## Adjusting number of layers to reach a chosen band gap in WS2 (P6_3/mmc)

Goal: a band gap of 2.40 eV (within 0.04 eV) for WS2 (P6_3/mmc), to be reached by adjusting the number of layers. All runs used HSE06@PBE in GPAW 26.7.0. Before these runs, the structures had been relaxed using rev-vdW-DF2. We could run the calculations at 1, 2, 3 and 5 layers, and at no other settings.

The first run, at 3 layers, gave 1.74 eV. Too low. With only one point the direction was not known, so a second run followed at 2 layers, giving 1.97 eV. Since the last step had not gone far enough, the next run went further, to 1 layer, and gave 2.41 eV. The result lay within the tolerance, so the search stopped there.

The table below records every run, in the order in which it was carried out.

<table>
<tr><th>layers</th><th>band gap (eV)</th></tr>
<tr><td>3</td><td>1.74</td></tr>
<tr><td>2</td><td>1.97</td></tr>
<tr><td>1</td><td>2.41</td></tr>
</table>